Which of 9 crystals that contain hafnium has a longitudinal speed of sound of 4.5 km/s, within 0.1 km/s? Candidates were calculated one after another with r2SCAN in GPAW. For each candidate, the table below lists the volume per atom from earlier calculations.

```
candidate	volume per atom (Å³)
HfC (rock salt)	12.548
HfC (NiAs type)	13.252
HfB (rock salt)	14.138
HfAl (P4/mmm)	18.655
HfCd2 (cubic Laves)	20.594
HfZn3Ga3 (R-3m)	17.763
HfPtSi (half-Heusler)	18.688
HfZn (CsCl type)	17.694
HfTaGe2 (P4/mmm)	18.808
```

The choice of the next candidate was based on earlier results for crystals that contain hafnium, in which a larger volume per atom mostly accompanies a lower longitudinal speed of sound.

The first candidate, HfC (rock salt), gives a longitudinal speed of sound of 6.4 km/s. With the value above the target, we turned to HfTaGe2, whose volume per atom is larger at 18.808 Å³, giving 4.6 km/s. After two runs, HfTaGe2 gives 4.6 km/s, which meets the target of 4.5 km/s.